For LiCo3O6 (C2/m), the aim is an in-plane stress of 3.838 GPa, within 0.800 GPa, and the biaxial strain in the (001) plane needed for it is sought through calculations with vdW-DF-C09 in SIESTA 5.4.2. Runs could be performed at -2, -1, +1 and +2 % and at no other settings.

At −2 %, the first run yields −8.484 GPa. Here the value was too low, and more stretching needs more tensile stress. The next setting chosen on that basis was +1 %, giving 3.943 GPa. The result falls within the tolerance, which concluded the search.